The task is to find, among 9 crystals of space group P6/mmm, one with a density of states near the Fermi level of 0.6 states/eV per atom, within 0.1 states/eV per atom. Candidates are calculated one by one with r2SCAN in VASP. All structures come from an earlier relaxation with PBE. The mean atomic mass is known for every candidate. It is given below:

| candidate | mean atomic mass (u) |
|---|---|
| LaNi3Pb2 | 122 |
| NiGe | 66 |
| LuAl5 | 52 |
| LaRu3Pb2 | 143 |
| VB2 | 24 |
| ZrIr3B2 | 115 |
| LuRu5 | 113 |
| PrHg2 | 181 |
| CaGa2 | 60 |

The choice is guided by earlier results. For crystals of space group P6/mmm, a higher mean atomic mass mostly means a higher density of states near the Fermi level. For the first candidate, LaNi3Pb2, the density of states near the Fermi level is 1.0 states/eV per atom. This is too high. The next candidate should have a lower mean atomic mass. CaGa2, at 60 u, gives 0.4 states/eV per atom. The last two results, joined by a straight line, suggest a mean atomic mass of about 81 u. Next is NiGe, whose mean atomic mass of 66 u comes nearest. It gives 0.6 states/eV per atom. This is within the tolerance. The search is complete.